Screening crystals of space group R-3m for a target volume per atom

This search aims to find which of 11 crystals of space group R-3m reaches a volume per atom of 15.23 Å³, to within 0.40 Å³. The calculations use PBEsol in the unnamed plane-wave code, one crystal after another. The table below lists the mean atomic mass of each candidate, which is already known.

```
candidate   mean atomic mass (u)
Au                        196.97
CuScO2                     35.12
Li2HCl                     12.58
Fe2Ni2Ru                   66.03
ZnPb6Te7                  157.27
Mg2GaIn3O8                 42.20
MgGeN2                     31.24
Zn2Sn3O5                   56.69
MgZn3C4N8                  23.78
AgBiS2                     95.24
NiW                       121.27
```

Past results for crystals of space group R-3m suggest that a higher mean atomic mass mostly comes with a larger volume per atom. The search leans on that tendency when picking candidates. For MgZn3C4N8, the first crystal tried, the result is 10.57 Å³. That is too low, so the next candidate should have a higher mean atomic mass: Fe2Ni2Ru, with 66.03 u. It gives 11.35 Å³. Being too low, the result points towards a higher mean atomic mass, so AgBiS2 is tried next. Its mean atomic mass is 95.24 u, and it yields 21.24 Å³. After three runs, the search ends without a match. Judging by the results gathered so far and the rule that steered the search, the crystal we are looking for should have its mean atomic mass somewhere between 66.03 u and 95.24 u, yet none of the candidates still untried falls in that window. The nearest result came from Fe2Ni2Ru, at 11.35 Å³.